# Finding the biaxial strain in the (001) plane that gives Ga2SbAs (P-4m2) a wanted in-plane stress

The task: find the biaxial strain in the (001) plane at which Ga2SbAs (P-4m2) has an in-plane stress of 2.16 GPa, to within 0.30 GPa. Each run is an r2SCAN calculation in GPAW 26.7.0. Keep in mind that runs can be done at -2.4, -1.2, +1.2 and +2.4 % and nowhere in between.

At −1.2 %, the first result is −1.34 GPa. The current value is too low. Since more stretching needs more tensile stress, we choose +1.2 %, and the result is 1.22 GPa. Draw a straight line through the last two results: it hits the target near +2.1 %. The nearest setting we can use is +2.4 %, and it gives 2.33 GPa. That is close enough to 2.16 GPa, so we stop.